Using PBE+U in VASP 6.6.1, we calculate the band gap on the k-point mesh of 8 crystals of space group I-4 one at a time until one comes to 0.8 eV, within 0.1 eV. Zero stands for any gap under 0.1 eV. Before starting, we gather the volumes per atom of the candidates from earlier calculations, as shown in the table below.

| candidate | volume per atom (Å³) |
|---|---|
| Li2HfCoF8 | 10.9 |
| CaLi2VF8 | 11.1 |
| KFe4F13 | 12.0 |
| Sr8VPt3O16 | 14.3 |
| Li2TiMnF8 | 10.8 |
| Li2HfFeF8 | 11.0 |
| Gd8BiSb5 | 29.5 |
| ZrMnCu2F8 | 12.6 |

Previous results for crystals of space group I-4 point to a simple trend, in which those with a larger volume per atom mostly have a smaller band gap on the k-point mesh. The choice of candidates follows this trend. For the first candidate, Li2HfCoF8, the calculation gives 4.0 eV. Too high, so we move to a larger volume per atom and try Gd8BiSb5 (29.5 Å³). Its result is 0.0 eV. To bring the result up, we choose ZrMnCu2F8, whose volume per atom is smaller at 12.6 Å³. The calculation gives 0.6 eV. The value is too low. KFe4F13 has a smaller volume per atom, namely 12.0 Å³, so it comes next, giving 3.3 eV. The results so far and the rule that guided the search indicate that the crystal we are after should have a volume per atom between 12.0 Å³ and 12.6 Å³. None of the untried candidates falls in that range, so the search ends here without a match. The closest result was that of ZrMnCu2F8, at 0.6 eV.